For CuBC4N4 (P-43m), the biaxial strain in the (001) plane is changed until the volume per atom comes to 15.40 Å³, within 0.01 Å³. Method: PBEsol. Program: the unnamed code. Runs are available only at -2.4, -1.6, -0.8 and 0 %.

Starting at -2.4 % gives 15.35 Å³. The value is too low, and stretching a crystal usually gives it more volume. So -0.8 % comes next. It gives 15.45 Å³. A linear estimate from the last two runs puts the target at about -1.60 %. The next run is at -1.6 %, the nearest setting. Result: 15.40 Å³. This meets the target of 15.40 Å³. No further runs.